## Tuning the lattice parameter c of Sr2TiSnO6 (P4/mmm) through the pressure

Our question concerns Sr2TiSnO6 (P4/mmm): what pressure brings its lattice parameter c to 3.98 Å, give or take 0.01 Å? To find out, we run MACE-MPA-0 calculations in MACE. The set of possible settings is fixed: runs can be made at 0, 2.5, 5 and 7.5 GPa, but not at any other value.

A first run at 5 GPa gives a value of 4.00 Å.

Since the value is too high and pressure usually shortens the lattice parameters, there is no need to test settings on the other side. The next run, at 7.5 GPa, produces 3.98 Å.

Since the value now falls within the tolerance, no further runs are needed, and the search finishes after two runs.